The task is to find the biaxial strain in the (110) plane at which Hg2IBr (I4mm) has a density of 7.50 g/cm³, to within 0.02 g/cm³, using calculations with PBEsol in VASP. You are limited to the settings 0, +1, +2 and +3 %, and no runs can be made at values in between.

The first calculation, at 0 %, yields 7.85 g/cm³. Since the value is too high and stretching a crystal usually lowers its density, there is no need to test settings on the other side. The next run, at +1 %, produces 7.74 g/cm³. A straight line through the last two runs reaches the target at about +3.2 %. The nearest available setting is +3 %, and it gives 7.51 g/cm³. This meets the target of 7.50 g/cm³ within the tolerance, and the search is complete.